# Finding a target ionisation energy within sheets that contain magnesium

One candidate at a time, HSE06@PBE calculations in GPAW give the ionisation energy of 10 sheets that contain magnesium until one reaches 6.9 eV, within 0.1 eV. Geometries were taken from PBEsol relaxations done before these calculations. Known from earlier calculations, the band gap values of the candidates are as follows.

```
candidate  band gap (eV)
Mg2SnBr6            3.71
MgCdICl3            4.42
Mg2H2O3             4.23
MgCl2               7.49
MgAl2S4             3.18
MgIn2Se4            1.66
Mg2GeBr6            4.02
Mg2PbBr6            4.17
MgBi2Se4            1.34
MgCdI3Cl            3.05
```

For sheets that contain magnesium, a larger band gap has mostly come with a higher ionisation energy in earlier results, and the choice uses this.

A first run on MgIn2Se4 returns an ionisation energy of 5.8 eV. To bring the value up, the next candidate has a larger band gap: MgAl2S4 (3.18 eV). It returns 6.0 eV. The last result is below the target, so the search moves to a larger band gap. MgCdICl3, with 4.42 eV, gives 7.5 eV. The last two points suggest, on a straight line, a band gap of about 3.92 eV. With 4.02 eV, Mg2GeBr6 is the closest remaining choice, giving 6.9 eV. Done in four runs: this crystal is the one that was looked for.